Calculations with Stillinger-Weber in LAMMPS 22 Jul 2025 are used to determine the pressure at which Zn4Te2SeS (Amm2) has a lattice parameter b of 8.18 Å, to within 0.01 Å. It should be kept in mind that the calculations were restricted to 0, 2, 4 and 6 GPa.

Starting at 6 GPa, the result is 8.11 Å. The current value is too low, and the physics offers a clear guide here: pressure usually shortens the lattice parameters. Following this, the search turns to 4 GPa, where the value is 8.14 Å.

A linear estimate from the last two results places the target near 1.3 GPa. We therefore run at 2 GPa, the closest available setting, and obtain 8.18 Å. This meets the target of 8.18 Å within the tolerance, which concludes the search after three runs.